Which strain along [001] under uniaxial stress brings the volume per atom of Li4AsH (I4_1/a) to 14.505 Å³, within 0.007 Å³? Calculations with PET-MAD-S 1.6+D3(BJ) in UPET 0.3.1 can answer this. The available settings are limited to -2.25, -1.5, -0.75 and 0 %, so the answer has to be taken from among these.

At 0 %, the calculation gives 14.646 Å³. Because stretching a crystal usually gives it more volume, and the current value is too high, the appropriate next step is −1.5 %. The run there gives 14.550 Å³. A straight line through the last two runs reaches the target at about −2.20 %. The nearest available setting is −2.25 %, which gave 14.505 Å³. This agrees with 14.505 Å³ within the tolerance, so no further runs are needed.